I searched 12 crystals of space group P-43m for one with a band gap of 3.102 eV, allowing 0.100 eV either way. The band gap of each candidate came from a separate HSE06@PBE calculation in GPAW. The structures were not relaxed with the same method. That step had been done with LDA beforehand.

The table below gives the mean atomic mass of each candidate, which was known in advance.

| candidate | mean atomic mass (u) |
|---|---|
| Ga3AlN4 | 36.5 |
| ZnCd3Te4 | 114.1 |
| B4Sb3P | 54.9 |
| Cd4Te3S | 108.1 |
| Hf3SnO8 | 65.2 |
| Cd4Te3Se | 113.9 |
| Na2Zn3Te4 | 83.6 |
| Cd3HgTe4 | 131.0 |
| NaLiZn3Te4 | 81.8 |
| Zn3CdS4 | 54.6 |
| Cd4TeS3 | 84.2 |
| ZnCd3S4 | 66.4 |

The choice is guided by earlier results for crystals of space group P-43m: in those, a higher mean atomic mass mostly came with a smaller band gap.

1. The search begins with Ga3AlN4. Its band gap is 3.844 eV.
2. The value is too high. Going to a higher mean atomic mass leads to B4Sb3P at 54.9 u, which gives 1.331 eV.
3. The value is too low. Going to a lower mean atomic mass leads to Zn3CdS4 at 54.6 u, which gives 3.069 eV.

That is close enough to 3.102 eV, so the search stops with this crystal.